### Search for a prescribed minimum direct gap among crystals that contain sulfur

Which of 9 crystals that contain sulfur has a minimum direct gap of 1.288 eV, within 0.080 eV? We calculate the minimum direct gap one candidate at a time with G0W0@PBE in VASP. Structures were relaxed beforehand with r2SCAN.

Known values of mean atomic mass for all candidates are given below.

| candidate | structure | mean atomic mass (u) |
|---|---|---|
| BaTiS3 | P3m1 | 56.3 |
| NaS | P-62m | 27.5 |
| YAgTeS | Pmm2 | 89.1 |
| Li2AsPS6 | Cm | 31.2 |
| Cu2S | Pn-3m | 53.1 |
| BeS | P4_2/mnm | 20.5 |
| Ga2HgS4 | I-4 | 66.9 |
| BeHgS2 | R3m | 68.4 |
| BaHfSO2 | P4/mmm | 76.0 |

Earlier results show that crystals that contain sulfur with a higher mean atomic mass mostly have a smaller minimum direct gap. The selection follows this trend.

Cu2S is tried first, with a minimum direct gap of 1.795 eV. To lower the result, the next candidate has a higher mean atomic mass: Ga2HgS4 at 66.9 u, yielding 2.632 eV. The result of Ga2HgS4 moved away from the target, against the rule of thumb, so the mean atomic mass is not all that counts. The search continues. Since the value lies above the target, we turn to YAgTeS, whose mean atomic mass is higher at 89.1 u. It gives 1.315 eV. This crystal meets the target of 1.288 eV, ending the search after three runs.